**Setting the mean nearest-neighbour distance of Ni3S4 (Fd-3m) through the biaxial strain in the (001) plane**

Take Ni3S4 (Fd-3m). We change its biaxial strain in the (001) plane until the mean nearest-neighbour distance is 2.166 Å, within 0.001 Å. The calculations are PBEsol, done in VASP 6.6.1. There are runs at -2.4, -1.6, -0.8 and 0 %. Those are the only settings we can use.

The first run is at 0 %. It gives 2.180 Å.

The value came out too high. What we know is that stretching a crystal usually moves its atoms apart. So -1.6 % is the sensible next step. It gives 2.166 Å.

This meets the target 2.166 Å within the tolerance. No more runs are needed.